### Control of the volume per atom of Al2SbP (R3m) by biaxial strain in the (0001) plane

Calculations with PBEsol in Quantum ESPRESSO 7.5 were used to find the biaxial strain in the (0001) plane at which Al2SbP (R3m) has a volume per atom of 24.970 Å³, within 0.070 Å³. Calculations are available only at -1.2, 0, +1.2 and +2.4 %.

At +2.4 %, the first calculation gave 25.384 Å³. So far the result is too high. It is known that stretching a crystal usually gives it more volume. The search therefore moves to +1.2 %. There the value is 24.945 Å³. This meets the tolerance. In total, the search required two runs.